Searching among crystals of three elements for a given density

One at a time, 11 crystals of three elements are calculated with PBE in VASP until one has a density of 6.169 g/cm³, within 0.200 g/cm³. Known values of mean atomic mass for the candidates:

```
candidate          mean atomic mass (u)
KSiH (P4/nmm)                     22.73
Li4Al2Mo (P6/mmm)                 25.38
MgGe2N2 (P6/mmm)                  39.52
Mg2NiSe3 (Cc)                     57.37
Mg2ZnO3 (Cmmm)                    27.00
BaZrO3 (P4/mmm)                   55.31
K2BO3 (P6/mmm)                    22.83
SmTa3Cl2 (P4mm)                  127.35
Be3TeSe2 (P6mm)                   52.10
LaCuSb2 (P4/nmm)                 111.49
CdHgS2 (P-6m2)                    94.28
```

In earlier results for crystals of three elements, mean atomic mass and density mostly rise together, a higher mean atomic mass coming with a higher density. The next candidate is chosen accordingly. The search starts with Mg2ZnO3: 2.843 g/cm³. The value is too low, so CdHgS2 is tried next for its higher mean atomic mass of 94.28 u. It gives 5.749 g/cm³. The last two results, joined by a straight line, suggest a mean atomic mass of about 104.00 u. Among the rest, LaCuSb2 (111.49 u) is nearest. It gives 7.344 g/cm³. Of all three runs, the one closest to the goal was that of CdHgS2, at 5.749 g/cm³. By the results so far and the guiding rule, the crystal sought should have a mean atomic mass between 94.28 u and 111.49 u, yet no candidate still untried lies there, and the search ends.